We calculate the ionisation energy of 8 films with (100) faces one by one with PBEsol+D3(BJ) in SIESTA until one lands within 0.10 eV of 7.89 eV. Before these runs, PBE relaxes each crystal structure.

Earlier calculations give the band gap of each candidate, as listed below.

| candidate | crystal structure | film | band gap (eV) |
|---|---|---|---|
| GeSnO4(100) | Pmn2_1 | 9.3 Å | 0.16 |
| In2SeS2(100) | C2 | 4.9 Å | 0.73 |
| MgPbO2(100) | P4/nmm | 8.0 Å | 0.31 |
| GaInO3(100) | C2/m | 12.9 Å | 1.49 |
| Zn5TeSeS3(100) | Imm2 | 8.0 Å | 1.65 |
| Cd5Te2Se3(100) | Imm2 | 9.0 Å | 1.47 |
| SiGeO4(100) | Cmmm | 12.3 Å | 2.27 |
| SnSiO4(100) | P-42_1m | 4.5 Å | 2.43 |

Among films with (100) faces, those with a larger band gap mostly have a higher ionisation energy, according to earlier results. We use this to choose the next candidate.

First, Zn5TeSeS3(100) yields 5.13 eV.

The value undershoots, so we select SnSiO4(100), whose band gap of 2.43 eV is larger. This gives 7.88 eV.

That result matches the target within the tolerance, and this crystal is the one the search looks for.